Tuning CaSi (Cmcm) to a wanted lattice parameter c by varying the pressure

To find the pressure that brings the lattice parameter c of CaSi (Cmcm) to 3.7541 Å (within 0.0050 Å), I ran a series of PBEsol calculations with ABINIT 10.8.3. You can't pick an arbitrary value here. Runs are possible only at 0, 2, 4, 6 and 8 GPa.

I started at 2 GPa, which gives 3.8279 Å. The value so far is too high. Since pressure usually shortens the lattice parameters, the next setting to try is 4 GPa, and that gives 3.7973 Å. Drawing a straight line through the last two points puts the target near 6.8 GPa. The closest setting I can use is 6 GPa, and it gives 3.7699 Å. A straight line through the last two runs reaches the target at about 7.2 GPa. The nearest available setting is 8 GPa, which gives 3.7451 Å. Neither 6 GPa nor 8 GPa is within the tolerance, although the target of 3.7541 Å sits between their results and no setting lies between them. The closest result belongs to 8 GPa: 3.7451 Å. A linear estimate places the target at about 7.3 GPa.

All of the runs discussed so far, in the sequence they were performed:

```
pressure (GPa)   c (Å)
2               3.8279
4               3.7973
6               3.7699
8               3.7451
```